Search among crystals that contain hydrogen for a target minimum direct gap

Aim: among 14 crystals that contain hydrogen, find one with a minimum direct gap of 4.9 eV (tolerance 0.1 eV). Each candidate is calculated in turn with r2SCAN+D3(BJ), using VASP. Formation energy for each candidate, from earlier calculations:

| candidate | structure | formation energy (eV/atom) |
|---|---|---|
| ZnH10C10N2Cl4 | P2_1/c | −0.35 |
| As2H2C9S2Cl2 | P-1 | 0.14 |
| K2SrH2Br2 | P4/mmm | −1.36 |
| H2C9S2Br2N2 | P-1 | 0.07 |
| H8C9S | P2_1/c | −0.08 |
| PH2SeC8F3 | P-1 | −0.29 |
| H8C13S | P2/c | −0.02 |
| H8C9O | P2_1/c | −0.15 |
| Te6H2C7 | P-1 | 0.63 |
| H2C9S2I2N2 | P-1 | 0.12 |
| Rb2CaH2Cl2 | P4/mmm | −1.49 |
| ScHO2 | R-3m | −2.81 |
| SrPbH4 | P4/nmm | −0.20 |
| H8SeC9 | P2_1/c | −0.05 |

Past results for crystals that contain hydrogen: where the formation energy is higher, the minimum direct gap is mostly smaller. Choosing candidates on that basis.

Started with H8C9S. Its minimum direct gap comes out at 2.9 eV.

The value is too low, so the next pick has a lower formation energy. Rb2CaH2Cl2, with −1.49 eV/atom, gives 4.2 eV.

Since the last result is too low, tried ScHO2 (a lower formation energy, −2.81 eV/atom) and got 4.9 eV.

This crystal meets the target of 4.9 eV. Search ended after three runs.